A search of crystals that contain platinum for a given bulk modulus

The question to be answered is which of 11 crystals that contain platinum has a bulk modulus of 217 GPa, within 9 GPa. The bulk modulus is calculated for one candidate at a time with PBEsol in VASP. Earlier calculations provide the formation energy for every candidate, as given in the following table.

\begin{tabular}{lr}
\hline
candidate & formation energy (eV/atom) \\
\hline
LiIn2Pt (Heusler) & -0.53 \\
Ag3Pt (Pmmm) & 0.01 \\
AlCuPt (P3m1) & -0.35 \\
InCuPt2 (P4/mmm) & -0.37 \\
VPt (P4/mmm) & -0.58 \\
Pt3N (P6\_322) & 0.65 \\
Na2PtH4 (I4/mmm) & -0.38 \\
Ti4PdPt3Sn4 (P-43m) & -0.80 \\
Cs2Pd2PtS4 (Fmmm) & -0.80 \\
TiCu4Pt (F-43m) & -0.28 \\
FeNiPt (P3m1) & -0.04 \\
\hline
\end{tabular}

The selection is guided by earlier results for crystals that contain platinum, in which a higher formation energy mostly accompanies a higher bulk modulus.

1. A first calculation is made for AlCuPt, giving 169 GPa.
2. A value below the target calls for a crystal with a higher formation energy. The choice falls on FeNiPt (−0.04 eV/atom), which yields 230 GPa.
3. This is too high, so a crystal with a lower formation energy is taken next: TiCu4Pt, whose formation energy is −0.28 eV/atom. It gives 192 GPa.

On the basis of the results obtained and the rule used to guide the search, the required crystal is expected to have a formation energy between −0.28 eV/atom and −0.04 eV/atom. None of the candidates not yet calculated falls within this interval. The closest value found is that of FeNiPt, 230 GPa, and the search is therefore ended after three runs.